Screening films that contain silver by surface energy

The aim is to find, among 11 films that contain silver, a crystal whose surface energy comes to 0.402 J/m² within 0.060 J/m². The surface energy of one candidate at a time is calculated with PET-MAD-S 1.6 in UPET.

Earlier calculations give the mean nearest-neighbour distance of each candidate, and these values are listed in the following table.

| candidate | crystal structure | film | mean nearest-neighbour distance (Å) |
|---|---|---|---|
| CaAgSb(010) | Pnma | 4.6 Å | 2.85 |
| ZnCuAgPt(110) | Pmm2 | 11.2 Å | 2.59 |
| SrAgBiSe3(010) | P2_1/m | 8.4 Å | 2.73 |
| CuAg2Sn(100) | Pmmn | 9.4 Å | 2.80 |
| Ti4Al5Ag(110) | P4/mmm | 8.0 Å | 2.77 |
| LiAgCl2(11-20) | R-3m | 5.6 Å | 2.49 |
| AgInTe2(110) | I-42d | 7.0 Å | 2.75 |
| CuAg(11-20) | R-3m | 6.9 Å | 2.58 |
| ThAg2(11-20) | P6/mmm | 9.6 Å | 2.93 |
| TaAg(001) | P4/nmm | 18.1 Å | 2.80 |
| Zr4AgAu(110) | P4/mmm | 9.2 Å | 2.93 |

Among films that contain silver, earlier results indicate that a larger mean nearest-neighbour distance mostly goes with a higher surface energy, so the search was steered by the mean nearest-neighbour distance of each candidate.

1. For ThAg2(11-20), the first crystal tried, the result is 1.303 J/m².
2. Being above the target, this calls for a smaller mean nearest-neighbour distance. The next candidate is therefore CuAg2Sn(100), whose mean nearest-neighbour distance of 2.80 Å leads to 0.801 J/m².
3. From a straight line through the previous two points, the target should correspond to a mean nearest-neighbour distance of about 2.70 Å. The candidate nearest to this is SrAgBiSe3(010), with 2.73 Å, which gives 0.487 J/m².
4. Since the value lies above the target, the search moves to a smaller mean nearest-neighbour distance and takes ZnCuAgPt(110) (2.59 Å), which yields 1.135 J/m².
5. The result for ZnCuAgPt(110) moved away from the target, against the rule of thumb, which shows that the mean nearest-neighbour distance is not all that matters. The search continues from here. To bring the value down, the search turns to LiAgCl2(11-20), which has a smaller mean nearest-neighbour distance of 2.49 Å. Its result is 0.386 J/m².

With this the search ended, since this crystal meets the target of 0.402 J/m², after five runs in total.